We looked for a crystal among 12 point defects in crystals that contain aluminium whose maximum gap near the Fermi level is 2.135 eV, with a tolerance of 0.070 eV. Each candidate was calculated in turn with PBEsol in VASP 6.6.1.

The table below lists the distance to the site's neighbours of each candidate, taken from earlier calculations.

| candidate | crystal structure | defect | mean distance to neighbours (Å) |
|---|---|---|---|
| GaAlN2 | P3m1 | Sn-doped, cell of 36 atoms | 2.126 |
| Al3GaB2N6 | P31m | 25% Hg | 2.209 |
| Al2CuAgTe4 | I-4 | Bi-doped, cell of 32 atoms | 2.703 |
| Al2GaP3 | C222 | Ge-doped, cell of 24 atoms | 2.387 |
| Ti2AlNi2Sb | R3m | Zr-doped, cell of 24 atoms | 2.775 |
| Al5As4P | R3m | In-doped, cell of 30 atoms | 2.596 |
| AlInAs2 | Cm | Si-doped, cell of 24 atoms | 2.403 |
| AlGa2As2P | Imm2 | 10% Pb, −1% biaxial strain in the (010) plane | 2.688 |
| AlGaAsP | Pmm2 | Hg-doped, cell of 32 atoms | 2.537 |
| Al3InAs4 | P-43m | S-doped, cell of 32 atoms | 2.501 |
| GaAl3N4 | P3m1 | Ge-doped, cell of 32 atoms | 1.948 |
| LaAl2BiO6 | R32 | Ti-doped, cell of 40 atoms | 2.081 |

To pick candidates, we used a trend from earlier results for point defects in crystals that contain aluminium. There, a larger distance to the site's neighbours mostly comes with a smaller maximum gap near the Fermi level.

For Zr-doped Ti2AlNi2Sb, our first candidate, we get a maximum gap near the Fermi level of 0.468 eV. The result is too low. Al3GaB2N6 with 25% Hg, with a distance to the site's neighbours of 2.209 Å, is a candidate with a smaller distance to the site's neighbours, and it gives 2.166 eV. This crystal fits the target of 2.135 eV, and the search ends after two runs.